Searching crystals that contain lithium for a given maximum zone-centre phonon frequency without LO shift

I look among 11 crystals that contain lithium for one with a maximum zone-centre phonon frequency without LO shift of 267.0 cm⁻¹, within 20.0 cm⁻¹. Each candidate is calculated separately with CHGNet 0.3.0 in the chgnet package.

Here is the bulk modulus of each candidate, as known from previous calculations.

```json
[
  {"candidate": "Li2TaSbO6 (R-3)", "bulk modulus (GPa)": 124},
  {"candidate": "LiNbFeBiO6 (Pm)", "bulk modulus (GPa)": 46},
  {"candidate": "LiTiWO5 (Amm2)", "bulk modulus (GPa)": 81},
  {"candidate": "Li2SnO2 (P-3m1)", "bulk modulus (GPa)": 82},
  {"candidate": "Li2TiCoO4 (C2/m)", "bulk modulus (GPa)": 86},
  {"candidate": "Li2NbVO6 (R-3)", "bulk modulus (GPa)": 138},
  {"candidate": "LiZnAs (half-Heusler)", "bulk modulus (GPa)": 44},
  {"candidate": "Li4Co3RuO8 (R-3m)", "bulk modulus (GPa)": 103},
  {"candidate": "LiZnP (half-Heusler)", "bulk modulus (GPa)": 54},
  {"candidate": "Li2NbBiO6 (R3)", "bulk modulus (GPa)": 95},
  {"candidate": "Li2TiMoO6 (R3)", "bulk modulus (GPa)": 68}
]
```

Earlier results for crystals that contain lithium show that those with a higher bulk modulus mostly have a higher maximum zone-centre phonon frequency without LO shift. I use this to choose the next candidate.

The first candidate is Li2TaSbO6, and its maximum zone-centre phonon frequency without LO shift comes out as 839.7 cm⁻¹. The result is above the target. I therefore choose LiZnAs, with a lower bulk modulus of 44 GPa, and get 263.3 cm⁻¹. That fits 267.0 cm⁻¹ within the tolerance, and the search ends after two runs.